## Target minimum optical phonon frequency for Zr3HfO8 (I-42m): search over the pressure

The aim is to find the pressure at which Zr3HfO8 (I-42m) has a minimum optical phonon frequency of 79.2 cm⁻¹, to within 3.0 cm⁻¹. Calculations use r2SCAN in the unnamed plane-wave code. Calculations can be done at 0, 3, 6 and 12 GPa only.

We start at 0 GPa. The result is 72.9 cm⁻¹.

The search started at an end of the range. That result is too low. The remaining settings all lie on one side. We run 3 GPa next and obtain 86.9 cm⁻¹. No available setting meets the target. The results for the neighbouring settings 0 GPa and 3 GPa bracket 79.2 cm⁻¹, but both lie outside the tolerance. 0 GPa comes closest, at 72.9 cm⁻¹. Between the two, a straight line gives about 1.3 GPa.